At what strain along [11-20] under uniaxial stress does WO3 (P6/mmm) reach a transverse strain of 0.118 %, to within 0.020 %? Calculations with MACE-MPA-0 in MACE 0.3.16 answer this. We can run calculations at -1, -0.5, +0.5 and +1 % and at no other settings.

The search begins with a run at +0.5 %, giving -0.077 %. The value so far is too low. Since a crystal that is stretched in one direction usually shrinks across it, the next run moves to -0.5 %, which gives 0.077 %. On a straight line through the two most recent points, the target would be met at about -0.77 %. The closest available setting, -1 %, gives 0.155 %. The target of 0.118 % sits between the values for the adjacent settings -1 % and -0.5 %, and neither lies within the tolerance. The search therefore stops with no setting found. The best of the two is -1 %, at 0.155 %, and linear interpolation suggests the target would be reached at about -0.76 %.